Among 12 films that contain carbon, we look for one whose electron affinity equals 4.122 eV within 0.070 eV. SIESTA calculates the electron affinity at the PBE level for one candidate at a time.

The following table gives the band gap of the candidates, taken from earlier calculations.

| candidate | crystal structure | film | band gap (eV) |
|---|---|---|---|
| Si2GeSnC2(010) | Cm | 3.4 Å | 1.274 |
| In2TeC(11-20) | R3m | 8.0 Å | 0.684 |
| TiSiC2(11-20) | P3m1 | 8.0 Å | 0.753 |
| SiC(10-10) | wurtzite | 8.0 Å, H-capped | 3.006 |
| ZrHfC2(10-10) | R-3m | 3.8 Å | 0.377 |
| ZrSiC2(11-20) | R3m | 9.9 Å | 0.748 |
| In2CS(11-20) | R3m | 3.8 Å | 1.153 |
| SiGePbC(11-20) | R3m | 3.9 Å | 0.815 |
| CaMgC4(010) | Cm | 3.7 Å | 3.233 |
| MgSnTeC(11-20) | R3m | 7.8 Å | 0.231 |
| SiGe2C(11-20) | P3m1 | 7.2 Å | 0.207 |
| SiSnC2(11-20) | R3m | 6.7 Å | 0.372 |

The choice draws on earlier results for films that contain carbon: where the band gap is larger, the electron affinity is mostly smaller.

Starting with SiSnC2(11-20), we obtain 4.428 eV. To bring the value down, we pick a crystal with a larger band gap, SiGePbC(11-20) at 0.815 eV. It gives 3.783 eV. A straight line through the last two results puts the target at a band gap of about 0.582 eV. The closest remaining candidate is In2TeC(11-20), at 0.684 eV, and it gives 4.064 eV. This crystal fits the target of 4.122 eV, and the search stops here.